# Picking out one of the crystals that contain sodium with a given Young's modulus

The task is to find, among 10 crystals that contain sodium, a crystal with a Young's modulus of 36.88 GPa, to within 6.00 GPa, calculating one candidate at a time with SevenNet-0 in SevenNet.

From earlier calculations we already know the mean nearest-neighbour distance of each candidate, which is listed here:

```
candidate      structure  mean nearest-neighbour distance (Å)
Na6I5Cl             C2/m                               3.0766
Na4TaO4             I4/m                               2.1129
Na2ZnSnO4           C2/m                               2.1945
Na5Br4F           I4/mmm                               2.7129
K5NaTe3            P-62m                               3.3083
NaFeSn          P6_3/mmc                               2.8557
NaLaSn2O6         P4/mmm                               2.1971
NaLiAl2Si4O12         C2                               1.7114
NaLi3I4            Pm-3m                               3.0813
NaLaSn2O6           Imm2                               2.1427
```

Earlier results for crystals that contain sodium show that a larger mean nearest-neighbour distance mostly goes with a lower Young's modulus, and we use that to pick the next candidate.

Our first pick is Na2ZnSnO4. It comes out at 129.37 GPa. We're above the target, so we pick NaFeSn, whose mean nearest-neighbour distance of 2.8557 Å is larger. That gives 50.97 GPa. A straight line through the last two results puts the target at a mean nearest-neighbour distance of about 2.9745 Å. Among the candidates left, Na6I5Cl comes nearest with 3.0766 Å, and it gives 18.85 GPa. We were aiming for 36.88 GPa, and combining everything computed so far with the rule we searched by, the wanted crystal should have a mean nearest-neighbour distance between 2.8557 Å and 3.0766 Å. The trouble is that no untried candidate lies in that range. Across three runs, the closest value was 50.97 GPa, for NaFeSn.